Using PBEsol in Quantum ESPRESSO, the pressure is varied until the mean nearest-neighbour distance of Li2TiWO6 (R3) lies within 0.001 Å of 1.873 Å. Runs are possible at 0, 3, 6 and 9 GPa only, so the answer has to be one of these settings.

With the setting at 0 GPa, the first result is 1.892 Å. So far the result is too high, and because pressure usually brings the atoms closer together, the search moves to 6 GPa. There the calculation gives 1.873 Å. With this value inside the tolerance, the search stops after two runs.